### Locating the pressure that gives AlGaIn2S6 (P-6m2) a chosen lattice parameter c

Calculations with PBE, run in VASP, are used to find the pressure at which AlGaIn2S6 (P-6m2) has a lattice parameter c of 15.411 Å to within 0.010 Å. Runs can be performed only at 0, 0.5, 1 and 2 GPa.

Starting at 0 GPa gives 15.502 Å. The value so far is too high. Since pressure usually shortens the lattice parameters, the next setting is 0.5 GPa, which gives 15.467 Å. The straight line through the two most recent runs meets the target at about 1.30 GPa. At 1 GPa, the nearest setting, the result is 15.434 Å. The last step went the right way but not far enough, so the next run is at 2 GPa. It gives 15.371 Å. The target of 15.411 Å sits between the results for 1 GPa and 2 GPa, two neighbouring settings, and neither is close enough. 1 GPa gives the nearer value, 15.434 Å. A linear fit between the two suggests about 1.37 GPa.